We wanted to find the biaxial strain in the (0001) plane at which the in-plane stress of Hf8C5 (R-3m) came to 4.4 GPa, within 0.8 GPa, and answered this with PBEsol calculations in GPAW. Runs could be carried out only at -2, -1, +1 and +2 %, so the search was restricted to these settings.

Starting at -1 %, we found -4.3 GPa. Given a value that was too low, and given that more stretching needs more tensile stress, the search moved to +1 %. The calculation returned 4.0 GPa. The result was close enough to 4.4 GPa, within the tolerance, and the search stopped here.